## Finding the share of Mo replaced by Ta that gives WMo4 (C2/m) the wanted lattice parameter c

Using the unnamed code with PBE, I searched for the share of Mo replaced by Ta at which the lattice parameter c of WMo4 (C2/m) comes to 2.7505 Å, within 0.0005 Å. The settings we could run are 0, 3.57, 6.25 and 12.5 %. Nothing in between was computed.

Run 1 at 0 % comes out at 2.7423 Å. First run: an extreme setting, and the value is too low. There is nothing further out in that direction, so the search moves the other way. 3.57 % gives 2.7463 Å.

A linear estimate gives about 7.3 %. The closest available setting is 6.25 %, with 2.7505 Å. This one is inside the tolerance, and the search ends with three runs.